We look for the biaxial strain in the (11-20) plane at which the volume per atom of HgZnTe2 (R3m) equals 34.120 Å³, allowing a tolerance of 0.080 Å³. The answer comes from calculations with PBE in VASP. The runs were limited to 0, +1.2, +2.4 and +3.6 %, and any answer has to be chosen from among these settings.

Run one is made at 0 %. It gives 33.084 Å³.
The value so far is too low. Since stretching a crystal usually gives it more volume, the next setting to try is +2.4 %, which gives 34.083 Å³.
The value is within the tolerance, which completes the search after two runs.